Problem: at which share of In replaced by Al does the lattice parameter b of GaIn3Sb2As2 (Pmm2) reach 8.6681 Å, to within 0.0200 Å? We answer this with PET-MAD-S 1.6 calculations in UPET. Keep in mind that calculations are available only at 0, 33.3, 66.7 and 100 %, so the answer has to be one of these settings.

Starting at 66.7 %, we find 8.4729 Å. The result falls short of the target. A second point is needed to see the trend, and at 100 % we find 8.3600 Å. A linear estimate from the last two points puts the target near 9 %. We take the closest setting, 0 %, and obtain 8.7984 Å. A straight line through the last two runs reaches the target at about 30 %. The nearest available setting is 33.3 %, which gives 8.6693 Å. With 8.6693 Å at 33.3 %, we are within the tolerance, so the search ends here.